The question here is which biaxial strain in the (100) plane sets the volume per atom of CuBiTeO (P4/nmm) to 19.477 Å³, within 0.030 Å³, and we answer it with PBEsol calculations in VASP. The available settings are -1, 0, +1 and +2 %, and no others.

The first run, at 0 %, gives 19.036 Å³.

The value so far is too low. Since stretching a crystal usually gives it more volume, the next run moves to +1 %, which gives 19.258 Å³.

A straight line through the two latest results crosses the target near +2.0 %. We therefore calculate at +2 %, the nearest setting, and get 19.485 Å³.

The result meets the target within the tolerance, and the search stops after three runs.